## Mg2PN3 (Cmc2_1) and the strain along [010] under uniaxial stress needed for a target minimum direct gap

This search asks which strain along [010] under uniaxial stress gives Mg2PN3 (Cmc2_1) a minimum direct gap of 4.325 eV, to within 0.008 eV. Each step is a revTPSS calculation in VASP 6.6.1. All calculations start from crystal structures that HSE06 has already relaxed. Each candidate setting must come from this list: -2.4, -1.2, 0, +1.2 and +2.4 %.

We start at 0 % and obtain 4.455 eV. That is too high, and one run does not show which way to go, so we try +2.4 %. It gives 4.323 eV. The value falls inside the tolerance around the target, which ends the search after two runs.